The task is to find, among 10 films that contain tin, one whose surface energy equals 0.306 J/m² within 0.050 J/m². Calculations with PBE in Quantum ESPRESSO are done one candidate at a time.

We begin with known results. Earlier calculations provide the mean nearest-neighbour distance of each candidate, as listed below.

| candidate | crystal structure | film | mean nearest-neighbour distance (Å) |
|---|---|---|---|
| MgSnO3(0001) | R-3 | 14.3 Å | 2.0290 |
| GeSn3C2(11-20) | P3m1 | 7.6 Å | 2.2537 |
| GeSnO4(100) | Pmn2_1 | 9.3 Å | 1.9041 |
| SnPb4SeS4(100) | I4mm | 6.4 Å | 2.6694 |
| In2AuSn2(001) | C2/m | 12.7 Å | 2.9763 |
| SnF2(001) | P4_12_12 | 6.4 Å | 2.1803 |
| ZnSn2O5(001) | Cmcm | 15.6 Å | 2.0165 |
| SnSiO4(100) | Pmn2_1 | 9.0 Å | 1.8198 |
| SnO2(001) | rutile | 4.9 Å | 1.9876 |
| AuSn4(001) | Ccce | 13.3 Å | 2.8407 |

Earlier results suggest a rule that holds for films that contain tin. Where the mean nearest-neighbour distance is larger, the surface energy is mostly lower. We follow this rule in choosing candidates.

1. We begin with SnPb4SeS4(100). The result is 0.396 J/m².
2. The result lies above the target. We therefore turn to a crystal with a larger mean nearest-neighbour distance: AuSn4(001), at 2.8407 Å. Its value is 0.449 J/m².
3. Contrary to the guide, AuSn4(001) took us further from the target. Evidently the mean nearest-neighbour distance does not decide everything. We go on. To bring the value down, the next candidate is In2AuSn2(001), with a larger mean nearest-neighbour distance of 2.9763 Å. It gives 0.333 J/m².

With this result the target is met. The search ends here.